The aim was to find which of 9 crystals of three elements had a minimum direct gap of 1.9 eV, within 0.1 eV. The minimum direct gap was calculated for one candidate at a time with LDA in Quantum ESPRESSO 7.5. The calculations used structures relaxed beforehand with PBEsol.

For all candidates, the mean atomic mass was known beforehand:

```
candidate,mean atomic mass (u)
HfTi3O8 (P2/m),38
ScAlO3 (R3c),24
Sc4InN5 (R-3m),36
LaSF (P4/nmm),63
Al2CO (P-6m2),20
Ca6As3P (R-3m),50
Zn2SeS (R3m),60
CaCdO2 (P-3m1),46
ScAlO3 (Pnma),24
```

The search drew on earlier results for crystals of three elements, in which a higher mean atomic mass mostly coincided with a smaller minimum direct gap.

The first candidate was ScAlO3 (Pnma), with a calculated minimum direct gap of 4.8 eV.

Above target, so the search moved to a higher mean atomic mass: Ca6As3P (50 u) gave 0.8 eV.

From the last two points, a straight line gave about 43 u for the mean atomic mass at the target. CaCdO2, with 46 u, was nearest among those left and gave 1.4 eV.

Linear estimate of the mean atomic mass at the target: about 43 u. Nearest remaining candidate: HfTi3O8 (38 u). Result: 2.0 eV.

After four runs, HfTi3O8 gave 2.0 eV, meeting the target of 1.9 eV.